Task: find the strain along [110] under uniaxial stress that gives CdSe (zinc blende) a mean nearest-neighbour distance of 2.6465 Å, within 0.0002 Å. The answer comes from N12 calculations done in VASP 6.6.1. Only -3, -1.5, 0, +1.5 and +3 % are possible as settings for the runs.

The first setting is -1.5 %, and it gives 2.6380 Å.

The current result is too low, and stretching a crystal usually moves its atoms apart. The search therefore continues with 0 %, which gives 2.6447 Å.

The target is still ahead in the same direction. The next run is at +1.5 %. It gives 2.6458 Å.

A straight line through the last two runs reaches the target at about +2.5 %. The nearest available setting is +3 %, which gives 2.6464 Å.

This result is close enough to the target, so no further run is needed.